Among 16 crystals of three elements, we seek one whose volume per atom is 12.51 Å³, to within 0.80 Å³. Runs in Quantum ESPRESSO with rev-vdW-DF2 give the volume per atom candidate by candidate. The mean atomic mass of each candidate, known beforehand, appears below.

\begin{tabular}{lrr}
\hline
candidate & structure & mean atomic mass (u) \\
\hline
Mn2AsP2 & P6\_3/mmc & 49.35 \\
Bi2Sb2O3 & R-3m & 101.35 \\
YCI & C2/m & 75.94 \\
ReSeS & P6\_3mc & 99.08 \\
B2SbN3 & R-3c & 30.90 \\
TiGeO3 & R-3 & 33.70 \\
AlB3N4 & Pm & 14.43 \\
BaSnO2 & P4mm & 72.01 \\
Ge2Bi2Se5 & P-3m1 & 106.45 \\
YVS6 & Pm & 41.53 \\
Si4GeC5 & R3m & 24.50 \\
HgPbS2 & Amm2 & 117.98 \\
MgPbO2 & P4/nmm & 65.88 \\
Ga2BiBr & P-6m2 & 107.08 \\
HfPdSe4 & P2/m & 100.13 \\
HgSnS2 & P-6m2 & 95.86 \\
\hline
\end{tabular}

The choice follows a trend seen in earlier results for crystals of three elements. Those with a higher mean atomic mass mostly have a larger volume per atom. The first candidate is HfPdSe4, with a volume per atom of 22.80 Å³. The value is too high. Next comes Mn2AsP2, with a lower mean atomic mass of 49.35 u, and it gives 12.96 Å³. That is within the tolerance, so this crystal is the one sought. The search stops here.